Biaxial strain in the (001) plane required for a target band gap in Sr3CaSe4 (Cmmm)

The aim is the biaxial strain in the (001) plane at which Sr3CaSe4 (Cmmm) has a band gap of 2.520 eV, within 0.008 eV. Runs with r2SCAN in VASP are used to find it. Before these calculations, all structures had been relaxed with PBE. Runs are available only at -2.4, -1.6, -0.8 and 0 %.

A first calculation at 0 % yields 2.626 eV. With the extreme setting, the first result was too high. The search therefore continued on the one remaining side with -1.6 %, which gave 2.520 eV. This lies within the tolerance of the target, so the search ends.